The aim is to find the pressure that brings the lattice parameter c of RbZr2InO6 (I-42m) to 8.293 Å, within 0.002 Å. This is done by a sequence of calculations with PBE in Quantum ESPRESSO 7.5. The settings open to calculation are restricted to 0, 2, 4 and 6 GPa.

A first calculation is made at 0 GPa, giving 8.307 Å. Because the current result is too high and pressure usually shortens the lattice parameters, the search proceeds to 2 GPa. The value found there is 8.293 Å. The deviation from the target of 8.293 Å is within the tolerance, so the search stops here, after two runs in all.